### Finding the share of Te replaced by S that gives ZnHg2Te3 (Imm2) a chosen lattice parameter b

The task here is to find the share of Te replaced by S that brings the lattice parameter b of ZnHg2Te3 (Imm2) to 12.313 Å, with a tolerance of 0.070 Å. The answer comes from calculations with r2SCAN using the unnamed code. Calculations are available only at the following settings: 0, 33.3, 66.7 and 100 %.

A first run at 33.3 % yields 13.101 Å. Too high, then. One result alone does not show the direction, so the next run is at 0 %. The result is 13.590 Å. A linear estimate from the last two runs puts the target at about 87 %. The nearest setting we can use is 100 %, and it gives 12.168 Å. The results at 33.3 % and 100 % enclose the target. We therefore run at 66.7 %, in between, and get 12.500 Å. No available setting meets the target. The neighbouring settings 66.7 % and 100 % give results on either side of 12.313 Å, yet both fall outside the tolerance. The nearest is 100 %, with 12.168 Å, and linear interpolation between the two places the target at about 85 %.